The pressure needed for a target lattice parameter a in TiSi2O6 (C222)

We want the pressure at which TiSi2O6 (C222) has a lattice parameter a of 5.125 Å, to within 0.004 Å. To find it we run PBEsol in VASP at several settings. The setup allows runs at 0, 2, 4 and 6 GPa and at nothing in between.

The first run, at 0 GPa, gives 5.155 Å.

The value so far is too high. Since pressure usually shortens the lattice parameters, the next setting to try is 2 GPa, which gives 5.125 Å.

This is close enough to the target of 5.125 Å, and the search stops after two runs.